I looked for the strain along [1-100] under uniaxial stress that brings the volume per atom of TaW2MoN4 (P3m1) to 10.29 Å³, within 0.01 Å³, using PBE in CP2K and trying one setting after another. Bear in mind that the calculations can be set up at -3.6, -2.4, -1.2 and 0 % and at no other settings.

My starting point was -1.2 %, and the result there was 10.22 Å³. Since the value was too low and stretching a crystal usually gives it more volume, the sensible next step was 0 %. It gave 10.29 Å³. Since this lies within the tolerance, the search was complete after two runs.